Which of 11 crystals of four elements reaches an effective electron mass of 0.118 mₑ, within 0.020 mₑ? To answer this, I computed the effective electron mass of one candidate at a time with SCAN in VASP. The crystal structures were relaxed beforehand with r2SCAN. From earlier calculations, I compiled the minimum direct gap of all candidates, as listed below.

```json
[
  {"candidate": "ZrSiGeO6 (P2)", "minimum direct gap (eV)": 5.2},
  {"candidate": "AlGa2InO6 (Cm)", "minimum direct gap (eV)": 2.7},
  {"candidate": "LaYIn2O6 (P4/mmm)", "minimum direct gap (eV)": 2.5},
  {"candidate": "AlGa2Sb2P (P3m1)", "minimum direct gap (eV)": 0.4},
  {"candidate": "AlGa2InO6 (R3)", "minimum direct gap (eV)": 3.5},
  {"candidate": "Si3Ge2PbN8 (Pm)", "minimum direct gap (eV)": 1.8},
  {"candidate": "MgZrAl2O6 (R32)", "minimum direct gap (eV)": 4.4},
  {"candidate": "Zn5HgSe2S4 (Cm)", "minimum direct gap (eV)": 1.3},
  {"candidate": "Mg7Te5SeS (Cm)", "minimum direct gap (eV)": 2.7},
  {"candidate": "TiSn3Se4S4 (Cm)", "minimum direct gap (eV)": 0.4},
  {"candidate": "Zr3Si6Ge3N16 (P1)", "minimum direct gap (eV)": 3.2}
]
```

For crystals of four elements, previous results indicate that the effective electron mass is mostly larger when the minimum direct gap is larger. This guided my selection. The search opened with AlGa2InO6 (R3), which yielded 0.265 mₑ. The result lies above the target, which calls for a smaller minimum direct gap. I took LaYIn2O6, at 2.5 eV, and its calculation gave 0.679 mₑ. With LaYIn2O6, the value went the wrong way, despite the rule of thumb. I conclude that the minimum direct gap is not all that counts, and I continued with the remaining candidates. With the result too high, I selected AlGa2Sb2P, which has a smaller minimum direct gap of 0.4 eV. It yielded 0.125 mₑ. This agrees with 0.118 mₑ within the tolerance, so no further candidates needed to be examined.